Screening crystals of two elements for a target minimum direct gap

Search among 12 crystals of two elements for a minimum direct gap of 4.00 eV, tolerance 0.30 eV. Method: LDA in CP2K, one candidate per run. From earlier calculations, the formation energy of every candidate is known. It is listed below.

| candidate | structure | formation energy (eV/atom) |
|---|---|---|
| Si5Ge11 | P3m1 | 0.0301 |
| Si2Sn | Cm | 0.1131 |
| SiGe9 | R3m | 0.0089 |
| Ge3N4 | P6_3/m | -0.4713 |
| Si9Ge | I-4m2 | 0.0049 |
| GaN | zinc blende | -0.8040 |
| Si7Sn3 | R3m | 0.1384 |
| Si5Sn | I-4m2 | 0.0881 |
| ZrO2 | CdI2 type | -3.5149 |
| CaF2 | rutile | -4.0728 |
| CO2 | C2/c | -1.0821 |
| Sc2O3 | R-3 | -3.8571 |

Earlier results for crystals of two elements show that a higher formation energy mostly goes with a smaller minimum direct gap. This guides the choice.

1. Start: Si5Sn, with a minimum direct gap of 0.30 eV.
2. Too low. Next is a crystal with a lower formation energy: ZrO2, at -3.5149 eV/atom. It gives 4.26 eV.

That matches the target of 4.00 eV. This is the crystal sought.